# Finding the share of Br replaced by Cl that gives CsBr (CsCl type) a chosen maximum zone-centre vibration frequency

We want the share of Br replaced by Cl that brings the maximum zone-centre vibration frequency of CsBr (CsCl type) to 92.92 cm⁻¹, to within 2.00 cm⁻¹. Calculations with PBEsol in VASP 6.6.1 are used to find it. The available settings are 0, 25, 50, 75 and 100 %. Calculations at any other setting cannot be requested.

We start at 75 % and obtain 106.51 cm⁻¹. This is above the target, and one run does not show which way to go, so a second run is made at 25 %. It gives 87.39 cm⁻¹. Drawing a straight line through the last two results, we expect the target near 39 %. We run the closest available setting, 50 %, and get 99.28 cm⁻¹. At this point the search has run out of settings to try. The results for 25 % and 50 %, which sit next to each other, lie on either side of 92.92 cm⁻¹, but both fall outside the tolerance. We report 25 % as the closest, with 87.39 cm⁻¹, and note that linear interpolation would place the target near 37 %.

The table below lists every run described above, in the order in which it was made.

```
share replaced (%)	max. vibration at Γ (cm⁻¹)
75	106.51
25	87.39
50	99.28
```